At which pressure would the change in volume per atom of FeSi (P2_13) come to -4.3 %, within 0.2 %? We answered this with PBEsol runs in VASP. Only the settings 4, 8, 12 and 16 GPa were accessible to the calculations.

The first run, at 16 GPa, gave -5.6 %. Because the first run, at an extreme setting, already gave a value that was too low, the search could only move in one direction. 8 GPa came next and gave -3.0 %. From a straight line through the last two points, the target lay at about 12.0 GPa. The run at 12 GPa, the nearest setting, gave -4.4 %. That result lay close enough to the target of -4.3 %, so no further runs were made.